Search among sheets that contain selenium for a specified effective hole mass

Among 10 sheets that contain selenium, the one with an effective hole mass of 1.9 mₑ, within 0.1 mₑ, was sought. The effective hole mass was calculated for one candidate at a time at the LDA level with GPAW 26.7.0. The atomic positions and cell parameters had been optimized with rev-vdW-DF2 before these calculations were performed.

Below, the minimum direct gap known from earlier calculations is tabulated for each of the candidates.

| candidate | form | minimum direct gap (eV) |
|---|---|---|
| Sn2TeSe | single layer | 0.47 |
| Sn4Te2SeS | single layer | 0.72 |
| Ge4TeSeS2 | 2 layers | 0.88 |
| WTeSe | 2 layers | 1.14 |
| Mo2SeS3 | single layer | 1.65 |
| MoTeSe | 3 layers | 1.22 |
| ScGe2SbSe5 | single layer | 0.74 |
| ZnSnSeS | single layer | 1.92 |
| GeSnSeS | 3 layers | 1.02 |
| Ge2TeSe | 3 layers | 0.44 |

Earlier results for sheets that contain selenium show that those with a larger minimum direct gap mostly have a larger effective hole mass. This trend was used to guide the choice of candidates.

For Mo2SeS3, the first candidate, the effective hole mass was calculated as 0.6 mₑ. As the value was too low, ZnSnSeS was taken next because of its larger minimum direct gap of 1.92 eV. A value of 1.9 mₑ was obtained. With this value, the crystal sought was found, and no further candidates were examined.